## Finding the right thickness of a hydrogen-capped film with (0001) faces for a chosen band gap in C (P6_3/mmc)

We look for the thickness of a hydrogen-capped film with (0001) faces that gives C (P6_3/mmc) a band gap of 2.43 eV, within 0.01 eV. Each run is a PBEsol calculation in GPAW. Runs were possible at a fixed set of settings only. These were 6.2, 8.3, 10.4 and 12.5 Å.

We start at 12.5 Å. The result is 2.39 eV. With 10.4 Å, the value is 2.43 eV. This setting comes next because the first run, at one end of the range, gave a value that was too low. Only one side was left to try. The target is reached, and the search ends after two runs.